This section asks what biaxial strain in the (100) plane brings the volume per atom of TiTaGe4 (F222) to 16.39 Å³. A tolerance of 0.02 Å³ applies, and the calculations use PBE in GPAW. No settings other than -0.5, 0, +0.5 and +1 % can be run.

The search begins at -0.5 %, which yields 16.17 Å³.

The value so far is too low. It is known that stretching a crystal usually gives it more volume. The next run therefore uses +0.5 %, which gives 16.40 Å³. This result is within the tolerance. No further run is needed.